Which of 14 crystals of space group I-42m has a minimum direct gap of 1.90 eV, within 0.10 eV? We calculate the minimum direct gap one candidate at a time with PBE in GPAW.

For every candidate, the mean atomic mass is known in advance. Here they are:

```
candidate   mean atomic mass (u)
YScAl2O6                    28.4
Rb3SbSe4                    86.8
Zr3TiO8                     37.5
KNbAg2S4                    59.5
Zn2InCuSe4                  78.1
VCu3O4                      38.2
Zr3HfO8                     48.3
NaScSn2O6                   40.1
Ca2GaCuSe4                  66.2
Zn2AlCuSe4                  67.1
Zn2GaCuSe4                  72.5
LaAl2BiO6                   49.8
KLaZr2O6                    45.6
Zr2HfTiO8                   44.7
```

For crystals of space group I-42m, earlier calculations suggest that the mean atomic mass and the minimum direct gap tend to move in opposite directions: a higher mean atomic mass mostly means a smaller minimum direct gap. That guides which candidate to try. The first candidate is Zr3HfO8, and its minimum direct gap comes out as 4.26 eV. Being too high, this points towards a higher mean atomic mass. The candidate Zn2InCuSe4, with a mean atomic mass of 78.1 u, gives 0.20 eV. The linear estimate from the last two results is a mean atomic mass of about 65.6 u. We take Ca2GaCuSe4, at 66.2 u the nearest one left, and get 0.89 eV. Drawing a straight line through the last two points, the target should sit at a mean atomic mass near 48.8 u. The closest remaining candidate is LaAl2BiO6 at 49.8 u, which gives 2.59 eV. Following a straight line through the two latest results, we aim for a mean atomic mass of about 56.5 u. That points to KNbAg2S4 (59.5 u), which gives 0.90 eV. We are closing this search with no hit. Judging by the results so far and the rule we searched by, the mean atomic mass of the wanted crystal should lie between 49.8 u and 59.5 u. None of the untried candidates has a mean atomic mass in that interval. The closest was LaAl2BiO6, with 2.59 eV.